Finding the biaxial strain in the (001) plane at which SiGe (Pmm2) reaches a wanted maximum zone-centre phonon frequency without LO shift

At which biaxial strain in the (001) plane does the maximum zone-centre phonon frequency without LO shift of SiGe (Pmm2) reach 467.4 cm⁻¹, within 2.0 cm⁻¹? We answer this with r2SCAN calculations in GPAW 26.7.0. Runs can be performed at -1.5, 0, +1.5 and +3 %, but not at any intermediate setting.

Starting at 0 %, we obtain 478.7 cm⁻¹. The value is above the target. A second run at +1.5 % is needed to find the direction, and gives 468.6 cm⁻¹. The result falls within the tolerance, and no further runs are needed.